Screening crystals of four elements for a target density

My aim is a crystal among 11 crystals of four elements with a density of 5.12 g/cm³, give or take 0.20 g/cm³. I run r2SCAN+D3(BJ) calculations in GPAW for one candidate after another.

The candidates are listed below with their known values of mean atomic mass.

\begin{tabular}{lr}
\hline
candidate & mean atomic mass (u) \\
\hline
TaMoSn2S8 (Pmm2) & 64 \\
Si3GeC2O4 (C2) & 24 \\
Mo2TeSeS2 (P3m1) & 77 \\
ZrSnSe2S2 (P3m1) & 72 \\
Na3BSeS2 (C2/c) & 32 \\
Cs2CdCl2F2 (P4/mmm) & 70 \\
TaWSe3S (Pm) & 106 \\
AlGaTlP3 (P3m1) & 66 \\
GaTlAsP (Pmm2) & 95 \\
AlGaSbP (Pmm2) & 62 \\
HfWTe2Se2 (P-6m2) & 129 \\
\hline
\end{tabular}

I used a trend from earlier results for crystals of four elements. Those with a higher mean atomic mass mostly also have a higher density.

1. Starting with HfWTe2Se2, I get 8.67 g/cm³ for the density.
2. The value is above the target. I therefore chose ZrSnSe2S2, with its lower mean atomic mass of 72 u, and got 4.94 g/cm³.

This crystal is the one that matches the target of 5.12 g/cm³, so the search is complete.